The aim here is to find the biaxial strain in the (0001) plane at which TaWSe2S2 (P3m1) has a volume per atom of 18.29 Å³, to within 0.07 Å³. The runs were done with PBE+D3(BJ) in VASP. Calculations are available only at the following settings: -4.5, -3, -1.5 and 0 %.

Starting from −4.5 %, the first result is 17.84 Å³. The value so far is too low. Since stretching a crystal usually gives it more volume, the next setting to try is −1.5 %, which gives 18.80 Å³. A straight-line estimate through the last two runs lands at about −3.1 %. Since −3 % is the nearest available setting, that was run next, giving 18.31 Å³. This is within the tolerance of the target, so the search stops here after three runs.